Which of these 8 crystals of space group I4/mmm that contain gallium has a quasiparticle mass enhancement of 1.4, within 0.1? To find out, I calculate the quasiparticle mass enhancement for one candidate at a time with PBEsol+DMFT in w2dynamics 1.1.5 on the bands of Quantum ESPRESSO 7.5. The structures used here come from an earlier relaxation with r2SCAN, not with the method used for these values. The DMFT results are for the paramagnetic state at 600 K. Earlier calculations give the maximum instantaneous d-shell moment for every candidate, as follows:

| candidate | max. instantaneous moment of a d shell (μB) |
|---|---|
| Mn2Ga | 2.091 |
| Sc2Ga4FeGe2 | 1.680 |
| Cr2Ga | 1.962 |
| TiGa5Cu2 | 1.655 |
| V2Ga | 1.905 |
| TiGa5Fe2 | 2.266 |
| V3GaCo4 | 1.938 |
| GaNi4Sn2Sb | 0.956 |

Earlier results for crystals of space group I4/mmm that contain gallium show that those with a larger maximum instantaneous d-shell moment mostly have a larger quasiparticle mass enhancement, so I used that to guide the choice.

Starting with Mn2Ga, the result was 1.7. Since the result is above the target, I moved to a smaller maximum instantaneous d-shell moment and took Cr2Ga (1.962 μB), which gave 1.3. That matches the target of 1.4 within the tolerance, so this is the crystal I was looking for. It took two runs to find it.